Which of 11 crystals that contain yttrium has a linear thermal expansion coefficient at 300 K of 5 ×10⁻⁶/K, within 1 ×10⁻⁶/K? The linear thermal expansion coefficient at 300 K is calculated for one candidate at a time with PBEsol in Quantum ESPRESSO 7.5.

The table below lists the bulk modulus for each candidate. These values come from earlier calculations.

```
candidate	structure	bulk modulus (GPa)
YRu2Ge2	I4/mmm	148.3
YB2	P6/mmm	172.9
Y3MgTl2	P-3m1	60.4
YZrB4	Pmmm	208.2
YAu2	I4/mmm	115.7
YAg2	I4/mmm	88.7
RbYO2	R-3m	87.4
YPd2Sn	Heusler	125.5
YZnPb	half-Heusler	57.5
LiYTe2	R-3m	36.4
YInAg2	Heusler	90.4
```

The choice is guided by earlier results for crystals that contain yttrium. In these, the crystals with a higher bulk modulus mostly have a smaller linear thermal expansion coefficient at 300 K. We start with RbYO2, which gives 13 ×10⁻⁶/K. The result is above the target. The next choice is a crystal with a higher bulk modulus: YB2, at 172.9 GPa. It gives 6 ×10⁻⁶/K. The value is within the tolerance. This crystal is therefore the one sought, and the search ends after two runs.